We search for the thickness of a hydrogen-capped film with (110) faces that brings the band gap of GeSn (zinc blende) to 0.803 eV. The tolerance is 0.060 eV. All runs use PW91 in VASP 6.6.1. Before these calculations, the structures had been relaxed with PBE. Calculations can be done for 4.4, 6.6, 8.8 and 11 Å and for no other setting.

The search begins with a run at 4.4 Å, which gives 1.402 eV. The first run sat at the edge of the available settings. Its value came out too high. All remaining candidates lie on one side, and 8.8 Å is next. It yields 0.544 eV.

Since the target falls between the results at 4.4 Å and 8.8 Å, 6.6 Å comes next. There the value is 0.842 eV. The tolerance is met, so the search ends. It took three runs in total.